The target was a formation energy of -2.067 eV/atom, within 0.100 eV/atom, among 10 crystals that contain strontium. Each candidate was calculated separately with MACE-MPA-0 in MACE.

Values of the volume per atom, taken from earlier calculations, were available for all candidates and are listed below.

| candidate | structure | volume per atom (Å³) |
|---|---|---|
| Sr2MgReS6 | Fm-3m | 22.4 |
| Sr2ZnOsO6 | Fm-3m | 12.9 |
| Sr2ZrSnO6 | Pmm2 | 14.3 |
| Sr3HfTi2O9 | P-3m1 | 12.9 |
| Sr4LiMg | I422 | 43.2 |
| Sr2SO | R-3m | 22.2 |
| BaSrZrRuO6 | F-43m | 14.0 |
| Ba2SrCa3Hg4 | Pm | 36.0 |
| BaSrZrHfO6 | Pmmm | 14.8 |
| SrPbO2 | P4/mmm | 18.0 |

The choice of candidates followed earlier results for crystals that contain strontium, in which a larger volume per atom mostly came with a higher formation energy.

The first candidate was Sr4LiMg, with a formation energy of -0.006 eV/atom. A result that high called for a smaller volume per atom. The next candidate, Sr2MgReS6, with a volume per atom of 22.4 Å³, gave -0.971 eV/atom. This was too high, so a crystal with a smaller volume per atom came next: Sr2ZnOsO6, with 12.9 Å³. It gave -2.047 eV/atom. This crystal was the one sought, and no further candidates were examined.